At which biaxial strain in the (001) plane does the minimum direct gap of Al2Ga2InAs5 (I-4m2) reach 0.42 eV, within 0.01 eV? Calculations with PBEsol in Quantum ESPRESSO answer this. Runs are possible only at 0, +1, +2 and +3 %.

A first run at +3 % yields 0.29 eV. The value from the first run, made at an end of the range, is too low. The settings left all lie on one side. The next run uses +1 % and yields 0.55 eV. From a straight line through the last two results, the target lies near +2.0 %. At +2 %, the closest available setting, the result is 0.42 eV. The result lies within the tolerance of the target, and the search stops after three runs.